## Finding the pressure that gives TlPbI3 (cubic perovskite) a chosen band gap

In this example we want to find the pressure at which the band gap of TlPbI3 (cubic perovskite) comes to 1.371 eV, within 0.050 eV. We answer this with calculations using PBE in GPAW. Only 0, 2, 4 and 6 GPa are available as settings for the runs, and any answer must be chosen from among them.

A first run at 2 GPa gives us 0.999 eV. The value is below the target. Since one run does not show the direction, we try 4 GPa next and get 0.689 eV. From a linear estimate based on the latest two runs, the target should be reached at about −0.4 GPa. We choose 0 GPa as the nearest setting and obtain 1.364 eV. That result is close enough to the target, 1.371 eV, and the search ends after three runs.